Searching crystals of four elements for a crystal with a target effective electron mass

This search looks through 13 crystals of four elements for an effective electron mass of 0.52 mₑ, within 0.02 mₑ. I ran revPBE calculations in GPAW for one candidate after another. The geometries come from a prior relaxation with PBEsol.

I start from the band gap of the candidates, which earlier calculations have already determined. The values are listed below.

\begin{tabular}{lr}
\hline
candidate & band gap (eV) \\
\hline
Cd2GeSnO6 (R3) & 0.8 \\
Mg2ZrHfO6 (P4/mmm) & 0.9 \\
ZrTi3S4O4 (Cm) & 1.1 \\
Zn3Cd3Te5Se (Cm) & 0.5 \\
YAlGaN3 (Cm) & 2.5 \\
ScAl2GaN4 (Pm) & 3.3 \\
Ga6SbAsP4 (Pm) & 0.6 \\
Li3AgH8N4 (I-4) & 2.0 \\
ScAl6GaN8 (F-43m) & 3.4 \\
YAl4GaN6 (Cm) & 2.8 \\
Al4GaIn7N12 (P3m1) & 0.5 \\
AlGaInP3 (P3m1) & 1.3 \\
SrCaTi2O6 (P4mm) & 1.9 \\
\hline
\end{tabular}

Earlier results for crystals of four elements link the two properties: a larger band gap mostly means a larger effective electron mass. I pick the candidate accordingly.

1. I started with YAl4GaN6 and obtained 0.27 mₑ.
2. To bring the value up, I picked ScAl6GaN8, with a larger band gap (3.4 eV), and got 0.53 mₑ.

This crystal is the one I was looking for.